The Young's modulus of 10 crystals of space group P-3m1 that contain germanium is not yet known. One with 130.0 GPa, within 7.0 GPa, is wanted. They are calculated one at a time with PBEsol in the unnamed plane-wave code.

The table below gives the mean nearest-neighbour distance of each candidate, taken from earlier calculations.

| candidate | mean nearest-neighbour distance (Å) |
|---|---|
| Ga2Ni9Ge | 2.4886 |
| CuAgGe2 | 2.5062 |
| Ge2SnS3 | 2.7134 |
| Ge3C | 2.0991 |
| CuAuGe2 | 2.5278 |
| LaCd2Ge2 | 2.7776 |
| Mg2GeO4 | 1.8550 |
| LaMg2Ge2 | 2.7998 |
| ZnNiGe2 | 2.4106 |
| GaNi9Ge2 | 2.4872 |

Earlier results on crystals of space group P-3m1 that contain germanium give a trend. Where the mean nearest-neighbour distance is larger, the Young's modulus is mostly lower. The choice of candidate follows it. The first calculation, for CuAuGe2, gives 81.5 GPa. The result lies below the target. Next is ZnNiGe2, with a smaller mean nearest-neighbour distance of 2.4106 Å. It gives 107.8 GPa. The value is too low. So the next pick is Ge3C, whose mean nearest-neighbour distance is smaller, at 2.0991 Å. It gives 119.5 GPa. That is too low. The next candidate has a smaller mean nearest-neighbour distance. It is Mg2GeO4, at 1.8550 Å, and it gives 158.8 GPa. The expected range for the mean nearest-neighbour distance is 1.8550 Å to 2.0991 Å. It follows from the results so far and the rule that guided the search. No untried candidate lies inside it. The closest result was Ge3C's, at 119.5 GPa. The search ends here.